Target: a band gap of 1.369 eV for MnBr2 (single layer), within 0.005 eV, set by biaxial strain in its plane. Runs use LDA (VWN) in FLEUR. All calculations use structures relaxed earlier with PBE. Runs can be performed at 0, +0.5, +1 and +1.5 % and at no other setting.

First run: 0 %, with 1.273 eV. The first run used an extreme setting and gave a value that is too low, which leaves settings on one side only. The next is +1 %, giving 1.336 eV. A linear estimate from the last two runs puts the target near +1.52 %. The closest setting available is +1.5 %, which gives 1.366 eV. The result is within the tolerance, so the search stops here, after three runs.